The question was which biaxial strain in the (100) plane brings the volume per atom of TaBiSe4 (Cm) to 25.340 Å³, give or take 0.050 Å³. I answered it with PBE+D3(BJ) runs in GPAW. Keep in mind that the settings are limited to -1, 0, +1 and +2 %.

The starting point was 0 %, which gave 24.993 Å³. We are too low at this point. It is known that stretching a crystal usually gives it more volume. That points to +2 %, which gives 25.660 Å³.

A straight line through the last two runs reaches the target at about +1.0 %. The nearest available setting is +1 %. It gave 25.309 Å³. This lies within the tolerance of the target. The search took three runs.

For reference, this is the full list of runs in the order they were done.

| strain (%) | volume per atom (Å³) |
|---|---|
| 0 | 24.993 |
| 2 | 25.660 |
| 1 | 25.309 |